# Adjusting the strain along [110] under uniaxial stress to set the uniaxial stress of Sr2MnO4 (I4/mmm)

To determine at which strain along [110] under uniaxial stress the uniaxial stress of Sr2MnO4 (I4/mmm) comes to 3.0 GPa (within 0.4 GPa), we performed a series of PET-OMat-S calculations with UPET. Runs can be carried out only at -2, -1, +1 and +2 %, with no intermediate settings.

We began at +1 %, which yields 1.7 GPa.

With the current value too low, the choice of the next setting follows from the fact that more stretching needs more tensile stress. Accordingly, +2 % is calculated next and yields 3.2 GPa.

This agrees with the target of 3.0 GPa within the tolerance, and the search therefore ends here.

Interpolation between the runs places the setting for exactly 3.0 GPa at roughly +1.87 %.